To find which of 11 crystals that contain antimony reaches a volume per atom of 24.07 Å³ to within 0.70 Å³, candidates were calculated in turn using MACE-MPA-0 as implemented in MACE. The following table lists the candidates with their previously known mean atomic masses.

\begin{tabular}{lrr}
\hline
candidate & structure & mean atomic mass (u) \\
\hline
Sn2Sb2O7 & Fd-3m & 54 \\
Ga7Sb3P4 & R3m & 70 \\
GaSb & R-3m & 96 \\
BaMnPbSb & Imm2 & 130 \\
PbSbPO6 & P312 & 51 \\
ScCd2SbO6 & Fm-3m & 49 \\
GeSb & rock salt & 97 \\
In3Au3Sb2N2 & P4mm & 121 \\
BaSrAgSbO6 & I-4 & 55 \\
Al2In3Sb4P & R3m & 92 \\
InB3Sb2P2 & Pm & 57 \\
\hline
\end{tabular}

For crystals that contain antimony, earlier calculations indicate that the volume per atom is mostly larger where the mean atomic mass is higher. The search made use of this.

The first candidate is Al2In3Sb4P, whose volume per atom comes out as 31.38 Å³.

The result lies above the target, and the search moves to a lower mean atomic mass. For InB3Sb2P2 (57 u) the calculation yields 18.38 Å³.

According to a linear estimate, the target corresponds to a mean atomic mass of about 72 u. The candidate closest to this among those left is Ga7Sb3P4 (70 u), with a result of 24.48 Å³.

This crystal is therefore the one that was sought, and the search ended there.